Which of 9 crystals of space group Fm-3m reaches an effective electron mass of 0.19 mₑ, to within 0.02 mₑ? Candidates are calculated in turn with WC in FLEUR MaX-R8.1. Before these calculations, the geometries were relaxed with PBE.

For each candidate, the band gap is known from earlier calculations and appears in the following table.

```
candidate   band gap (eV)
Cs2AgAsCl6            1.2
SrCaSn2O6             1.1
CsRbCd2F6             3.1
LiLaSn2O6             1.3
Sr2HfGeO6             4.1
Cs2NaYF6              6.8
BaSrTi2O6             1.7
ZrTiGe2O6             1.6
Cs2NaBiF6             5.0
```

The choice is guided by earlier results for crystals of space group Fm-3m: in these, a larger band gap mostly comes with a larger effective electron mass.

First, CsRbCd2F6 is calculated, giving an effective electron mass of 0.41 mₑ. A value that is too high calls for a smaller band gap, so BaSrTi2O6, whose band gap is 1.7 eV, is calculated next, giving 0.60 mₑ. The result for BaSrTi2O6 moved away from the target, against the rule of thumb, so the band gap is not all that matters. The search continues. With the result above the target, the search moves to a smaller band gap and takes SrCaSn2O6 (1.1 eV), which gives 0.18 mₑ. This crystal is the one sought, which ends the search after three runs.